## Matching a set linear thermal expansion coefficient at 300 K within crystals of space group P4/mmm

For 9 crystals of space group P4/mmm, the question is which one has a linear thermal expansion coefficient at 300 K of 38.60 ×10⁻⁶/K, give or take 0.70 ×10⁻⁶/K. The linear thermal expansion coefficient at 300 K of each candidate is calculated in turn with PBEsol in VASP.

Listed below is the bulk modulus of the candidates, as found in earlier calculations.

```
candidate  bulk modulus (GPa)
Ga2CoRu                   213
Sr2SeS                     49
Mg2SeS                     71
RbKCl2                     18
Al2Ir                     156
Li4SeS                     39
HfTaC2                    301
Ca2SeS                     56
TaCu2Ir                   226
```

Guided by earlier results for crystals of space group P4/mmm, the search assumes that a higher bulk modulus mostly means a smaller linear thermal expansion coefficient at 300 K. For Ca2SeS, the first candidate, the result is 14.46 ×10⁻⁶/K. Too low. The search turns to RbKCl2, whose bulk modulus of 18 GPa is lower, and finds 38.31 ×10⁻⁶/K. For RbKCl2, the result of 38.31 ×10⁻⁶/K meets the target. In total, two runs were needed.